The question is which biaxial strain in the (001) plane brings the mean nearest-neighbour distance of Si2GeC (P-4m2) to 2.0727 Å, within 0.0020 Å. Calculations with PBE+D3(BJ) in CP2K answer it. The available settings are limited to -2, -1, 0, +1 and +2 %.

The first run, at 0 %, gives 2.0609 Å. The last result was too low. Given that stretching a crystal usually moves its atoms apart, +2 % is chosen next. It yields 2.0821 Å. By a linear estimate the target lies at about +1.1 %. The next run is at the nearest available setting, +1 %: 2.0716 Å. The result lies within tolerance. Total: three runs.